Finding the strain along [111] under uniaxial stress that gives GaAs (zinc blende) a chosen density

We look for the strain along [111] under uniaxial stress that brings the density of GaAs (zinc blende) to 5.244 g/cm³ within 0.006 g/cm³, using SG4 in VASP. The set of possible settings consists of 0, +1.2, +2.4 and +3.6 % and nothing in between.

A first run at 0 % returns 5.325 g/cm³.
The current result is too high. We use the fact that stretching a crystal usually lowers its density and choose +2.4 % as the next setting. This run gives 5.246 g/cm³.
That is close enough to the target 5.244 g/cm³, and the search ends. It takes two runs in total.